Finding the strain along [100] under uniaxial stress at which WP2 (Cmc2_1) reaches a target uniaxial stress

For WP2 (Cmc2_1), we look for the strain along [100] under uniaxial stress that brings the uniaxial stress to −2.9 GPa, within 0.5 GPa. The runs are done with PET-OMAD-S in UPET 0.3.1. Runs can only be done at -2.4, -1.2, +1.2 and +2.4 %. Nothing in between is available.

At −2.4 %, the first calculation yields −5.4 GPa.

The value so far is too low. Since more stretching needs more tensile stress, the next run moves to +1.2 %, which gives 2.7 GPa.

From a linear estimate through the last two points, the target lies near −1.3 %. The closest available setting, −1.2 %, yields −2.8 GPa.

This meets the tolerance, which ends the search after three runs.